Which biaxial strain in the (001) plane gives TiTa3Nb2C3 (Cm) a volume per atom of 13.67 Å³, to within 0.03 Å³? This is determined by calculations with PBEsol in VASP. Calculations are limited to -1, 0, +1 and +2 %.

Run 1, at 0 %: 13.50 Å³. Because stretching a crystal usually gives it more volume, a value that is too low calls for a move toward +1 %. That run gives 13.67 Å³. This matches the target within tolerance. Two runs in total.